# Searching crystals of three elements for a wanted minimum direct gap

The question was which of 12 crystals of three elements had a minimum direct gap of 1.1 eV, within 0.1 eV. We calculated the minimum direct gap one candidate at a time, with PBEsol in VASP. Earlier work had computed the mean nearest-neighbour distance for all candidates. The values follow.

```
candidate         mean nearest-neighbour distance (Å)
Al5AsP4 (Cm)                                     2.37
Be4Se3O (P-43m)                                  1.93
Zn3Te2Se (I-4m2)                                 2.55
SICl (R-3)                                       2.51
YNbO4 (P-4m2)                                    2.09
Si5PbN8 (R-3m)                                   1.86
AlGa3Sb4 (Amm2)                                  2.65
IrSbTe (Pca2_1)                                  2.65
PbTiO3 (Amm2)                                    1.99
SrSnO3 (Cmcm)                                    2.17
AlBiO4 (I-4)                                     1.80
ZrGeO4 (P2_1/m)                                  1.84
```

The choice followed earlier results for crystals of three elements. In these, the minimum direct gap was mostly smaller where the mean nearest-neighbour distance was larger.

The first candidate was AlBiO4. Its minimum direct gap came out as 2.0 eV. This was too high. We picked YNbO4, with a larger mean nearest-neighbour distance of 2.09 Å. The result was 2.1 eV. The result for YNbO4 moved away from the target. This went against the rule of thumb. So mean nearest-neighbour distance was not all that counted. The search went on. To bring the value down, the next choice has a larger mean nearest-neighbour distance: Al5AsP4, at 2.37 Å, giving 1.7 eV. That was too high. So a crystal with a larger mean nearest-neighbour distance came next: Zn3Te2Se, with 2.55 Å. It gave 1.0 eV. The target was met by Zn3Te2Se, at 1.0 eV. That took four runs in all.